Among 14 crystals with the zinc-blende structure, we look for one whose volume per atom comes to 47.223 Å³, allowing 0.900 Å³. The volume per atom is obtained with SevenNet-l3i5+D3(BJ) in SevenNet, candidate by candidate. As a guide, the known mean atomic mass of each candidate is collected in the table that follows.

```
candidate  mean atomic mass (u)
GaAs                      72.32
PbTe                     167.40
CdS                       72.23
MgSe                      51.64
ZnS                       48.72
AlAs                      50.95
HgSe                     139.78
GaSb                      95.74
GaN                       41.87
CdTe                     120.00
BeS                       20.54
BeSe                      43.99
SiC                       20.05
SnC                       65.36
```

Among crystals with the zinc-blende structure, a higher mean atomic mass has mostly gone together with a larger volume per atom in earlier results, and the search makes use of this. The search starts with CdTe. Its volume per atom is 34.746 Å³. Below the target as it is, this result calls for a crystal with a higher mean atomic mass. The choice falls on PbTe, with 167.40 u, which gives 47.146 Å³. Since this falls within the tolerance, the search is complete and this crystal is the answer.